We look for a crystal with an electron affinity of 2.97 eV, allowing 0.09 eV, among 9 films with (11-20) faces. One candidate at a time is calculated with LDA in SIESTA. Before these calculations, the structures had been relaxed with another method, PBE. Earlier calculations give the band gap for every candidate, as listed below.

| candidate | crystal structure | film | band gap (eV) |
|---|---|---|---|
| ScGaN2(11-20) | P3m1 | 6.7 Å | 2.02 |
| SnPbSeS(11-20) | R3m | 6.4 Å | 0.50 |
| BePdF6(11-20) | R-3 | 4.8 Å | 0.52 |
| AlGa2In2As5(11-20) | R3m | 6.3 Å | 0.45 |
| AlInS3(11-20) | R3c | 6.4 Å | 1.06 |
| ScAlO3(11-20) | R3c | 7.7 Å | 3.60 |
| Zn2TeSe(11-20) | – | 8 Å, Te at the surface | 2.25 |
| Si3Sn(11-20) | P3m1 | 4.1 Å, H-capped | 2.60 |
| Al3SbAs2(11-20) | P3m1 | 8.3 Å | 0.93 |

For films with (11-20) faces, previous results suggest a simple guide: where the band gap is larger, the electron affinity is mostly smaller. The candidates are picked with this in mind. We begin with AlInS3(11-20). Its electron affinity comes out as 5.13 eV. That is too high, so the next candidate has a larger band gap: Zn2TeSe(11-20), with 2.25 eV. It gives 3.57 eV. A straight line through the last two results puts the target at a band gap of about 2.71 eV. Of the candidates left, Si3Sn(11-20) comes nearest (2.60 eV), and it gives 2.97 eV. With this result the search is complete, and this is the crystal that was looked for.